Determination of the biaxial strain in the (0001) plane at which CsPt2Se3 (R-3m) attains a specified band gap

The aim is to find the biaxial strain in the (0001) plane at which CsPt2Se3 (R-3m) has a band gap of 1.76 eV, to within 0.01 eV. Calculations were performed with HSE06@PBE using GPAW. Prior to these calculations, all structures had been relaxed using PBE. Results exist for the settings -0.5, 0, +0.5 and +1 % only. Intermediate settings were not computed.

At +0.5 %, the initial calculation yields 1.67 eV.

The result lies below the target. To establish the direction, a second calculation is performed at −0.5 %, which yields 1.76 eV.

With this result the target of 1.76 eV is met within the tolerance, and the search ends.